# Finding the strain along [001] under uniaxial stress that gives PtSi (Pnma) the wanted uniaxial stress

At which strain along [001] under uniaxial stress does PtSi (Pnma) have a uniaxial stress of 1.28 GPa? We accept a deviation of 0.30 GPa. The calculations use PBE in VASP 6.6.1. You can run the calculation at -1.6, -0.8, +0.8 and +1.6 %, but at no other setting.

The search starts at -1.6 %, with a result of -2.92 GPa. So far the result is too low. We use a known fact here: more stretching needs more tensile stress. This points to -0.8 %, which gives -1.46 GPa.

From the last two runs, a straight line points to about +0.70 %. We use +0.8 %, the nearest available setting. The result is 1.44 GPa. We are close enough to 1.28 GPa now, so we stop. In total we made three runs.

The next table shows every run described above, in order.

| strain (%) | uniaxial stress (GPa) |
|---|---|
| -1.6 | -2.92 |
| -0.8 | -1.46 |
| 0.8 | 1.44 |